Which of 8 crystals of space group Fd-3m has a minimum optical phonon frequency of 140.35 cm⁻¹, within 4.00 cm⁻¹? The minimum optical phonon frequency is calculated with r2SCAN in GPAW, one candidate at a time. The table lists the known mean atomic mass of every candidate.

| candidate | mean atomic mass (u) |
|---|---|
| ZnCd | 89 |
| LiAl | 17 |
| MgZn | 45 |
| LiGa | 38 |
| LiPb | 107 |
| LiIn | 61 |
| ZnAu | 131 |
| LiCd | 60 |

The search is guided by a trend seen in earlier results for crystals of space group Fd-3m: where the mean atomic mass is higher, the minimum optical phonon frequency is mostly lower.

1. For the first candidate, ZnCd, the minimum optical phonon frequency comes out as 78.00 cm⁻¹.
2. This is too low, so the next candidate has a lower mean atomic mass: MgZn, at 45 u. It gives 107.49 cm⁻¹.
3. Since the value lies below the target, LiAl is chosen next for its lower mean atomic mass of 17 u. It yields 273.99 cm⁻¹.
4. A straight line through the last two results puts the target at a mean atomic mass of about 39 u. Of the crystals left, LiGa comes nearest (38 u) and gives 179.19 cm⁻¹.

After four runs, no crystal has been found. The results and the guiding rule place the mean atomic mass of the wanted crystal between 38 u and 45 u. None of the remaining candidates has a mean atomic mass in this interval. The nearest value, 107.49 cm⁻¹, belongs to MgZn.